Dependence of the in-plane stress of Cr6CdGe (Pm-3) on biaxial strain in the (001) plane

For Cr6CdGe (Pm-3), the biaxial strain in the (001) plane is sought at which the in-plane stress comes to 3.8 GPa, with a tolerance of 0.5 GPa. The runs are MACE-MPA-0 calculations performed in MACE. The available runs are restricted to -1.6, -0.8, +0.8 and +1.6 %, and no intermediate settings can be computed.

The initial run is made at −0.8 % and yields −2.6 GPa. The current value is too low. It is known that more stretching needs more tensile stress. The search therefore moves to +1.6 %, which yields 4.1 GPa. This value meets the target of 3.8 GPa within the tolerance, and no further run is needed.